We calculate the density of states near the Fermi level of 13 crystals that contain tungsten one by one with PBE in GPAW 26.7.0 until one reaches 0.921 states/eV per atom within 0.030 states/eV per atom. The crystal structures come from an earlier relaxation with r2SCAN. For every candidate, the mean atomic mass is known in advance. The table lists it.

| candidate | mean atomic mass (u) |
|---|---|
| HfWC2 (R-3m) | 96.6 |
| WMoSiC (Pmm2) | 80.0 |
| TiCuPtW (P4mm) | 122.6 |
| Ti3WSi2Ge2 (Pmm2) | 66.1 |
| TiWSi2 (Pmm2) | 72.0 |
| TaWSi4 (Cmmm) | 79.5 |
| NbWSi4 (Cmmm) | 64.8 |
| TiW (R3) | 115.9 |
| WP (wurtzite) | 107.4 |
| Al2WMo (C2/m) | 83.4 |
| NbVW2Si5 (Cm) | 72.4 |
| TiWSi4 (Cmmm) | 57.3 |
| TiTaWMo (Pmmn) | 127.2 |

Among crystals that contain tungsten, a higher mean atomic mass mostly goes with a higher density of states near the Fermi level, according to earlier results. The search uses this to pick candidates.

Our first calculation, for WP, yields a density of states near the Fermi level of 0.628 states/eV per atom. Too low. We therefore turn to TiTaWMo, whose mean atomic mass is higher at 127.2 u, and obtain 1.018 states/eV per atom. A linear estimate from the last two results suggests a mean atomic mass of roughly 122.3 u. The closest remaining candidate is TiCuPtW, with 122.6 u, whose calculation yielded 1.019 states/eV per atom. TiCuPtW does not follow the rule of thumb: its result moves away from the target. Other factors besides mean atomic mass play a part, and we keep searching. We are above the target and move to a lower mean atomic mass: TiW, at 115.9 u, yields 0.912 states/eV per atom. The result identifies this crystal as the one sought, which completes the search.